Which of the crystals of space group R-3m has the wanted effective hole mass?

Here it is shown how one of 14 crystals of space group R-3m can be found with an effective hole mass within 0.03 mₑ of 0.68 mₑ. Each calculation is made with PBEsol in FLEUR MaX-R8.1 and covers a single candidate.

Before the search is started, the known values of band gap for the candidates are listed, taken from earlier calculations.

| candidate | band gap (eV) |
|---|---|
| YGaN2 | 1.44 |
| LiAlO2 | 6.36 |
| LiYTe2 | 0.74 |
| NaScO2 | 4.01 |
| ZrSn3S8 | 0.56 |
| KLaS2 | 2.54 |
| YAlN2 | 0.57 |
| Mg4ZnO5 | 3.40 |
| ScAlIn2N4 | 1.70 |
| NaInSe2 | 1.01 |
| YInN2 | 1.65 |
| KInSe2 | 1.13 |
| NaLaO2 | 3.92 |
| Sr2PCl | 1.33 |

In earlier results for crystals of space group R-3m, crystals with a larger band gap mostly showed a larger effective hole mass. Candidates are therefore picked with this trend in mind.

The first candidate is Mg4ZnO5, for which an effective hole mass of 1.27 mₑ is obtained. The value is too high. The next candidate is therefore YAlN2, whose band gap of 0.57 eV is smaller, and 0.45 mₑ is found for it. The next candidate is chosen with a straight line through the last two results, which meets the target at a band gap of about 1.36 eV. This is closest to Sr2PCl (1.33 eV), which gives 0.71 mₑ. This result lies within the tolerance, and the search among the crystals is stopped here after three runs.